A formation energy of -2.20 eV/atom, within 0.10 eV/atom, is sought among 12 crystals that contain tin. For this purpose, the candidates are calculated individually with MACE at the MACE-MPA-0 level.

Earlier calculations provide the mean nearest-neighbour distance of every candidate, as summarised in the table below.

```
candidate            mean nearest-neighbour distance (Å)
SrCaSn2O6 (P4/mmm)                                2.2081
Nb2SnPb3O9 (P4/mmm)                               2.2229
Mg3SnO (Pm-3m)                                    2.3494
GeSnO4 (P-42_1m)                                  1.9440
NiCu2Sn (Heusler)                                 2.6246
CdSnS2 (R-3m)                                     2.8106
TiSiSnO6 (P1)                                     1.7316
Ba2TiSnO6 (Fm-3m)                                 2.1872
BaZr2SnO6 (I-42m)                                 2.2426
SrAl2SnO6 (R3)                                    1.9730
LiLaSn2O6 (Pmm2)                                  2.1076
Si8GeSnPb2 (Cm)                                   2.4429
```

For crystals that contain tin, a larger mean nearest-neighbour distance has been found in earlier results to go mostly with a higher formation energy, and the selection was guided accordingly.

For Nb2SnPb3O9, the first candidate, the formation energy is calculated to be -1.89 eV/atom. A crystal with a smaller mean nearest-neighbour distance is required because the result lies above the target. LiLaSn2O6, with a mean nearest-neighbour distance of 2.1076 Å, is calculated next and gives -2.25 eV/atom. This is within the tolerance of the target, -2.20 eV/atom, and this crystal is therefore identified as the one sought. The search ended after two runs.